**Matching a wanted band gap within crystals that contain selenium**

We search 10 crystals that contain selenium for a band gap of 2.40 eV, within 0.10 eV, calculating one candidate after another with HSE06 in VASP. Structure relaxation was done first, with PBEsol, and the values here build on those structures. We already have the mean atomic mass of each candidate, shown below.

| candidate | mean atomic mass (u) |
|---|---|
| KNa7Se4 (P-43m) | 43 |
| LiGaSe2 (R3m) | 59 |
| HfSn3Se2S6 (C2) | 74 |
| Ge2Sb2Te3SeS (Cm) | 98 |
| YInTeSe (R3m) | 103 |
| AlCuSe2 (I-42d) | 62 |
| CsNaSe (P4/nmm) | 78 |
| Zn4Te2SeS (Amm2) | 78 |
| Li2AlGaTe2Se2 (P1) | 65 |
| Pt4Te2Se3S3 (Pm) | 114 |

The choice follows a trend seen for crystals that contain selenium. Earlier results show that a higher mean atomic mass mostly comes with a smaller band gap. For Pt4Te2Se3S3, the first candidate, the band gap is 0.00 eV. Below the target, so a lower mean atomic mass is next: Li2AlGaTe2Se2 with 65 u. Result: 2.99 eV. The linear estimate from the last two results is a mean atomic mass of about 75 u. Of those left, HfSn3Se2S6 is nearest at 74 u: 1.02 eV. After three runs, the picture is this: the rule points to a mean atomic mass somewhere from 65 u to 74 u, and we have no untried candidate inside that range. The nearest result came from Li2AlGaTe2Se2, with 2.99 eV.